# Screening crystals of three elements by effective electron mass

Among 15 crystals of three elements, you look for an effective electron mass of 0.22 mₑ, with a tolerance of 0.01 mₑ. The calculations run one by one in FLEUR MaX-R8.1 with PBE. The structures come from an earlier relaxation with r2SCAN, not with the method used here.

The following table shows, for each candidate, the minimum direct gap that earlier calculations report.

| candidate | structure | minimum direct gap (eV) |
|---|---|---|
| LiCuCl2 | R-3m | 2.12 |
| Rb3NaH4 | Pmmm | 2.38 |
| InTlS2 | R-3m | 1.16 |
| SrTiO3 | cubic perovskite | 2.22 |
| HfSiC2 | P3m1 | 1.36 |
| RbNaH2 | P4/mmm | 2.05 |
| RbNaSe | half-Heusler | 1.96 |
| MgZnSe2 | R-3m | 0.66 |
| CaHfO3 | cubic perovskite | 3.93 |
| HfPbO3 | cubic perovskite | 2.47 |
| Li6BiSb | R-3m | 1.18 |
| BeHgS2 | R3m | 0.85 |
| TlBiS2 | R-3m | 0.49 |
| InCuO2 | P6_3/mmc | 0.75 |
| K3NaH4 | Pmmm | 2.98 |

The choice follows a trend from earlier results for crystals of three elements. Where the minimum direct gap is larger, the effective electron mass is mostly larger as well.

The first candidate is RbNaSe, and its effective electron mass comes out as 0.28 mₑ.

Too high, so you choose HfSiC2, whose minimum direct gap is smaller at 1.36 eV. The calculation gives 0.35 mₑ.

Contrary to the rule, HfSiC2 moves away from the target. So the minimum direct gap is only part of the picture, and the search goes on. To bring the value down, you take TlBiS2, with a smaller minimum direct gap (0.49 eV), and obtain 0.17 mₑ.

Joining the last two results by a straight line, you expect the target at a minimum direct gap of about 0.73 eV. You pick InCuO2, at 0.75 eV, and get 0.49 mₑ.

A straight line through the last two results puts the target at a minimum direct gap of about 0.53 eV. Of the candidates left, MgZnSe2 comes nearest with 0.66 eV, and it gives 0.22 mₑ.

That matches the target of 0.22 mₑ, and the search ends after five runs.